**A target density among crystals of space group P-6m2**

The goal is to find, among 9 crystals of space group P-6m2, one with a density of 5.1 g/cm³ to within 0.2 g/cm³. We compute the density candidate by candidate, using LDA in SIESTA 5.4.2.

For every candidate, we already know the mean atomic mass, listed here:

```
candidate	mean atomic mass (u)
TaMoSe4	99
Y2BrNF2	52
SiSn	73
CaMg14W	35
Sn2SbBr	110
WPF	78
Sn2SbI	122
Sn2SbCl	99
Ta2MoN3	83
```

We can lean on earlier results here. For crystals of space group P-6m2, a higher mean atomic mass mostly comes with a higher density. First up is WPF, at 9.1 g/cm³. That is too high, so a crystal with a lower mean atomic mass comes next: CaMg14W, with a mean atomic mass of 35 u. It gives 2.8 g/cm³. A straight line through the last two results puts the target at a mean atomic mass of about 51 u. Of the candidates left, Y2BrNF2 is nearest, at 52 u, and gives 5.1 g/cm³. That matches 5.1 g/cm³, so the search ends here after three runs.